The task is to find which of 9 crystals that contain lanthanum has a maximum zone-centre phonon frequency without LO shift of 551 cm⁻¹, within 8 cm⁻¹. The maximum zone-centre phonon frequency without LO shift is calculated for one candidate at a time with SevenNet-0 in SevenNet 0.13.0.

Values of volume per atom for each candidate, from earlier calculations, are listed below.

| candidate | structure | volume per atom (Å³) |
|---|---|---|
| K3LaBr6 | Fm-3m | 44.34 |
| NaLaZr2O6 | Imm2 | 13.94 |
| BaLaAlO4 | I4mm | 13.93 |
| LaYSc2O6 | R32 | 13.22 |
| KLaZr2O6 | Amm2 | 14.78 |
| LaLuAl2O6 | P-3m1 | 12.52 |
| La4InCuO8 | C2/m | 15.29 |
| LaLuAl2O6 | R32 | 10.65 |
| CaLa2Cu2O6 | I4/mmm | 13.07 |

Earlier results for crystals that contain lanthanum show that those with a larger volume per atom mostly have a lower maximum zone-centre phonon frequency without LO shift. This guides the choice of candidates.

The first candidate is LaYSc2O6. Its maximum zone-centre phonon frequency without LO shift comes out as 660 cm⁻¹. The result exceeds the target. The next candidate has a larger volume per atom: La4InCuO8 (15.29 Å³), which gives 548 cm⁻¹. This is the required crystal. The search is complete after two runs.